To find the biaxial strain in the (0001) plane that brings the density of states near the Fermi level of Ti3Pb (P6_3/mmc) to 1.213 states/eV per atom (within 0.008 states/eV per atom), I ran a series of r2SCAN calculations in VASP. The only settings I can do runs at are 0, +1.2, +2.4 and +3.6 %.

First I tried 0 %. That gives 1.044 states/eV per atom. A run at one limit of the range gave a value that is too low. The search can only move inward from there. Next comes +2.4 %, with a result of 1.143 states/eV per atom. Linearly, the last two runs point to about +4.1 %. I used +3.6 %, the nearest available setting, which comes out at 1.212 states/eV per atom. This is close enough to 1.213 states/eV per atom, so no further runs were needed.